For CaY (CsCl type), the strain along [110] under uniaxial stress is varied until the volume per atom is within 0.020 Å³ of 35.543 Å³. All runs use PBE in GPAW 26.7.0. The data set contains runs at -3, -2, -1 and 0 % and at no other settings.

A first calculation at -2 % gives 35.514 Å³.

0 % is chosen next. The value so far is too low, and stretching a crystal usually gives it more volume. The run with 0 % gives 35.695 Å³.

Between -2 % and 0 % lies the target. The intermediate setting -1 % gives 35.593 Å³.

The search ends without a match. The target 35.543 Å³ lies between the results for the adjacent settings -2 % and -1 %, and both are outside the tolerance. -2 % comes closest (35.514 Å³). A straight line between the two results gives about -1.6 %.

All runs, in chronological order:

```
strain (%),volume per atom (Å³)
-2,35.514
0,35.695
-1,35.593
```